At which biaxial strain in its plane does the minimum direct gap of Zr3Hf2S10 (single layer) reach 2.516 eV, within 0.030 eV? Calculations with HSE06@PBE in GPAW 26.7.0 are used to answer this. Geometries were taken from an earlier relaxation with PBE. Calculations are available at -2.4, -1.2, 0, +1.2 and +2.4 % and at no other settings.

We begin at 0 %, where the calculation yields 2.250 eV. With only one value, and that one below the target, the direction of the next step is not yet known. A run at +2.4 % is therefore added, giving 2.527 eV. With this result inside the tolerance, the search stops here, having taken two runs.